This entry records a search among 10 crystals of two elements for one with an elastic constant C12 of 35.8 GPa, to within 6.0 GPa. Candidates are calculated one after another using PBE in VASP.

The table below lists the volume per atom of the candidates, taken from previous calculations.

| candidate | structure | volume per atom (Å³) |
|---|---|---|
| CaCl2 | fluorite | 25.6 |
| Mg7Ti | Fm-3m | 21.9 |
| SrMg | CsCl type | 36.7 |
| Ta7Nb | Im-3m | 18.3 |
| TiPd3 | Cu3Au type | 15.1 |
| Al2Pd | antifluorite | 17.5 |
| ScPd3 | Cu3Au type | 16.1 |
| CaLi | CsCl type | 31.3 |
| NbW2 | I4/mmm | 16.7 |
| AuPd | P4/mmm | 16.5 |

Earlier results for crystals of two elements show that those with a larger volume per atom mostly have a lower elastic constant C12. This trend guides the choice of candidates here.

First, CaLi was calculated, giving 13.2 GPa. As the value is too low, the search moved to a smaller volume per atom, choosing Mg7Ti (21.9 Å³). The calculation gave 35.7 GPa. With a result of 35.7 GPa, Mg7Ti lies within the tolerance. In total, two runs were needed.